The task is to find which of 8 crystals of space group Pmm2 that contain arsenic reaches a minimum optical phonon frequency of 64 cm⁻¹ ±2 cm⁻¹. Candidates are run one by one with PBEsol in GPAW 26.7.0. Candidates and their known mean atomic mass:

\begin{tabular}{lr}
\hline
candidate & mean atomic mass (u) \\
\hline
Al4As3P & 45.5 \\
SrCdAsCl & 77.6 \\
SrCdAsBr & 88.7 \\
SrCdAsI & 100.5 \\
SrCaAsI & 82.4 \\
Al4Sb2AsP & 57.2 \\
AuAsPI & 107.4 \\
Al8BiAs7 & 59.3 \\
\hline
\end{tabular}

For crystals of space group Pmm2 that contain arsenic, previous calculations show mean atomic mass and minimum optical phonon frequency mostly moving in opposite directions: a higher mean atomic mass, a lower minimum optical phonon frequency. The choice follows from that. Al4As3P goes first and gives a minimum optical phonon frequency of 84 cm⁻¹. Above the target. A higher mean atomic mass is tried with Al8BiAs7 (59.3 u), which gives 35 cm⁻¹. Linear estimate: the target sits at a mean atomic mass near 51.1 u. Of the remaining candidates, Al4Sb2AsP (57.2 u) is closest, giving 61 cm⁻¹. The search stops here with no candidate found. Both the data so far and the guiding rule point to a mean atomic mass between 45.5 u and 57.2 u. No untried crystal has one in that range. The closest after three runs was the value for Al4Sb2AsP, 61 cm⁻¹.